The aim is to find, among 11 crystals of four elements, one with a mean nearest-neighbour distance of 2.54 Å, give or take 0.04 Å. Candidates are calculated one by one with HSE03 in the unnamed plane-wave code.

Already known for all candidates is the mean atomic mass, listed below.

| candidate | structure | mean atomic mass (u) |
|---|---|---|
| Ga3InBBi5 | R3m | 138.0 |
| HfTi3CN3 | Pm-3m | 47.0 |
| Ga3InBAs5 | R3m | 70.9 |
| Ti2Pd3WGe3 | Amm2 | 90.7 |
| In2CuAu2Sb | R3m | 134.8 |
| AlNi2Cu3O6 | C2/m | 35.9 |
| Ga3InBSb5 | R3m | 94.4 |
| AgCSN | R3m | 41.5 |
| HfTa3CN3 | Pm-3m | 96.9 |
| Zr3HfCN3 | Pm-3m | 63.3 |
| In2Au2PdSb | R3m | 142.0 |

Earlier results for crystals of four elements show that those with a higher mean atomic mass mostly have a larger mean nearest-neighbour distance, which helps guide the choice.

We start with Ga3InBAs5. Its mean nearest-neighbour distance comes out at 2.37 Å. That is too low, so a crystal with a higher mean atomic mass is next: Ti2Pd3WGe3, whose mean atomic mass is 90.7 u. It gives 2.53 Å. That matches 2.54 Å closely enough, so this crystal is the one.